**Biaxial strain in the (110) plane and the mean nearest-neighbour distance of Ta5Si3 (I4/mcm): locating a target value**

The task is to find the biaxial strain in the (110) plane at which Ta5Si3 (I4/mcm) has a mean nearest-neighbour distance of 2.559 Å. A deviation of 0.002 Å is allowed. Each run is a calculation with PBE, done in Quantum ESPRESSO. The runs can be done at -3, -2, -1 and 0 %. No other settings are possible.

We start at 0 %. The result is 2.571 Å. The value so far is too high. We know that stretching a crystal usually moves its atoms apart. So the next setting is -2 %, on the side this points to. It gives 2.547 Å.

A straight line through the last two runs reaches the target at about -1.0 %. The nearest setting available is -1 %. It gives 2.559 Å. This value is close enough to the target of 2.559 Å. The search stops here.

All runs so far are collected in the following table, in order.

```
strain (%)  mean nearest-neighbour distance (Å)
0                                         2.571
-2                                        2.547
-1                                        2.559
```